One candidate at a time, revTPSS calculations in VASP give the Fermi velocity of 12 crystals of space group P3m1, until one reaches 2.701 ×10⁵ m/s within 0.100 ×10⁵ m/s. Each crystal structure had been relaxed with PBEsol beforehand. The table below gives the known mean atomic mass of every candidate.

| candidate | mean atomic mass (u) |
|---|---|
| Ni2PI | 68.81 |
| Ni2PCl | 45.95 |
| GaInAsN | 68.37 |
| Co2RhRu | 80.46 |
| Ni2PBr | 57.07 |
| CoAg | 83.40 |
| CoNiPt | 104.24 |
| AlCo | 42.96 |
| CoNiPd | 74.68 |
| FeCoPd | 73.73 |
| PdPtPbSb | 157.62 |
| Ni2PF | 41.84 |

Previous work on crystals of space group P3m1 shows that their mean atomic masses and Fermi velocities mostly increase together, which guides the selection. We begin with GaInAsN. Its Fermi velocity comes out as 4.595 ×10⁵ m/s. The result is above the target. We turn to Ni2PF, whose mean atomic mass is lower at 41.84 u, and obtain 1.887 ×10⁵ m/s. Based on a straight line through the last two values, the target lies at a mean atomic mass of approximately 49.81 u. The closest candidate not yet calculated is Ni2PCl, at 45.95 u, and its result is 1.431 ×10⁵ m/s. For Ni2PCl the value went the wrong way, although the rule of thumb suggested otherwise. The mean atomic mass alone does not decide the outcome. To raise the result, we choose Ni2PBr, whose mean atomic mass of 57.07 u is higher. The calculation gives 2.644 ×10⁵ m/s. The search stops here, since this crystal meets the requirement. It took four runs.